Controlling the lattice parameter a of LuIn2Bi2As (P-6m2) with the pressure

Runs with LDA in VASP 6.6.1 were used to locate the pressure at which the lattice parameter a of LuIn2Bi2As (P-6m2) equals 4.6644 Å to within 0.0030 Å. Runs are restricted to the following settings: 0, 0.5, 1 and 1.5 GPa.

Starting at 0 GPa, the result is 4.6864 Å. So far the value is too high. The next setting follows from the fact that pressure usually shortens the lattice parameters, which points to 0.5 GPa. Its result is 4.6706 Å. The direction was right, but the step was too small. Going further to 1 GPa gives 4.6551 Å. No available setting hits 4.6644 Å within the tolerance. The target falls between 0.5 GPa and 1 GPa, and of these 0.5 GPa comes closest with 4.6706 Å. Linear interpolation between them puts the target at roughly 0.70 GPa.